## A search of crystals of space group Pmm2 for a given shear modulus

Which of 8 crystals of space group Pmm2 has a shear modulus of 13.60 GPa, within 1.00 GPa? To find out, the shear modulus was calculated for one candidate after another with PBE+D3(BJ) in the unnamed code.

The following table shows the volume per atom of each candidate, which was obtained in earlier calculations.

| candidate | volume per atom (Å³) |
|---|---|
| ReW2MoS8 | 17.29 |
| ZnSn3O4 | 17.41 |
| Ti2BrN2Cl | 17.31 |
| WMo3S8 | 17.34 |
| NbW2MoS8 | 17.64 |
| ZnBeTeSe | 22.25 |
| ZnCdTeSe | 25.51 |
| SrHgPBr | 29.23 |

In earlier results for crystals of space group Pmm2, the volume per atom and the shear modulus mostly move in opposite directions, with a larger volume per atom going with a lower shear modulus, and this guided the choice.

The first candidate is NbW2MoS8, and its shear modulus comes out as 42.78 GPa.

The value is above the target, so the next candidate has a larger volume per atom. This is SrHgPBr (29.23 Å³), which gives 12.97 GPa.

This is close enough to 13.60 GPa to meet the tolerance, so this crystal is the one that was wanted.